**Mean nearest-neighbour distance of RbCd4As3 (R-3m) as a function of share of As replaced by P**

RbCd4As3 (R-3m): vary share of As replaced by P until the mean nearest-neighbour distance is 2.734 Å (tolerance 0.002 Å). Calculated with SevenNet-l3i5 using SevenNet. Runs are available only at 0, 16.7, 50, 83.3 and 100 %.

The first calculation, at 83.3 %, gives 2.740 Å.

To see which way to go from a value that is too high, run at 100 %. It gives 2.735 Å.

This is within the tolerance around the target of 2.734 Å, so the search ends here after two runs.